The search looks among 15 crystals that contain oxygen for one with a band gap of 2.861 eV, within 0.200 eV. Each candidate is calculated in turn with r2SCAN in the unnamed code.

For each candidate, the formation energy was calculated earlier. These values appear below.

```
candidate            formation energy (eV/atom)
TiWO5 (Amm2)                            -2.6242
MgSn2TeO6 (Fm-3m)                       -1.4344
LiAuO (Fddd)                            -0.9938
Zn2AlAgO4 (I-42m)                       -1.8173
HfSiGe2O8 (Pm)                          -2.4714
V3WO8 (C2/m)                            -2.5646
Sr2ZrHfO6 (P4/mcc)                      -3.6168
MnCuO2 (I4_122)                         -1.2851
LuSc3Al2Ga2O12 (R3)                     -3.2239
MgSn3O4 (P-1)                           -1.6397
ScZnAlO4 (Imma)                         -2.9933
PaYO4 (I4_1/amd)                        -4.0270
MgPb3O4 (P4/mmm)                        -1.3916
LaTaO4 (I-4m2)                          -3.3558
Nb2O5 (Pbam)                            -2.7971
```

For crystals that contain oxygen, earlier results link a higher formation energy with a smaller band gap in most cases. The choice of the next candidate followed this rule. The first calculation, for Sr2ZrHfO6, gives 4.425 eV. This is too high. A crystal with a higher formation energy is next. This is Nb2O5, with a formation energy of -2.7971 eV/atom. It gives 3.040 eV. This is the crystal that was looked for. No further crystals were checked.